# Matching a desired band gap within a set of crystals that contain selenium

Which of 9 crystals that contain selenium reaches a band gap of 1.370 eV, within 0.080 eV? To answer this, I computed the band gap of one candidate at a time with HSE06 in the unnamed code. I took the crystal structures from earlier relaxations performed with PBEsol.

For all candidates the mean atomic mass is available beforehand. I list it in the following table.

```
candidate             mean atomic mass (u)
Ta2NbPSe10 (Pmm2)                       91
Pb3Se2S (Immm)                         135
YCu3Se3 (R-3)                           74
Ti2FeSe2S2 (C2/m)                       53
PdSe2 (Pa-3)                            88
ZrHf3Si4Se2S2 (I4mm)                    80
MgSeO4 (Cmcm)                           28
Hg2TeSe (P3m1)                         152
InCuSe2 (I-42d)                         84
```

Among crystals that contain selenium, a higher mean atomic mass has in earlier calculations mostly gone together with a smaller band gap, and I relied on this to choose the next candidate.

The first candidate was PdSe2, for which I obtained a band gap of 0.000 eV. That is too low. Moving to a lower mean atomic mass, I calculated YCu3Se3, whose mean atomic mass is 74 u, and found 1.932 eV. A straight line through the last two results puts the target at a mean atomic mass of about 78 u. Of the remaining candidates, ZrHf3Si4Se2S2 comes closest, at 80 u, and it gave 0.000 eV. The search did not yield a crystal with the target value of 1.370 eV. From the trend in my results and the rule I followed, the mean atomic mass of such a crystal should lie between 74 u and 80 u, but no candidate that I have not yet computed falls there. The closest was YCu3Se3, with 1.932 eV.